Finding the right pressure for a target mean nearest-neighbour distance of MgZn5O6 (R3)

The question here: at what pressure does the mean nearest-neighbour distance of MgZn5O6 (R3) reach 1.9742 Å, within 0.0010 Å? We answer it with optB88-vdW calculations in SIESTA 5.4.2. Calculations can be done at 0, 2, 4 and 6 GPa and at no other settings.

At 2 GPa, the first result is 1.9834 Å. The current value is too high. From physics, pressure usually brings the atoms closer together, so the search moves on to 4 GPa. The result is 1.9743 Å. That is within the tolerance, so the search ends here after two runs.